So for GeBi4Te7 (P-3m1), we're looking for the pressure where the volume per atom comes out at 32.505 Å³, within 0.100 Å³. The runs are rev-vdW-DF2, done in VASP 6.6.1. The choices are 0, 1, 2, 3 and 4 GPa. Those are the only settings we can run.

At 3 GPa, the result is 31.167 Å³. That's our starting point. The last value was too low. We know pressure lowers the volume per atom. That tells us the side to search. 1 GPa is next, and it gives 32.486 Å³. That is within the tolerance. We stop here.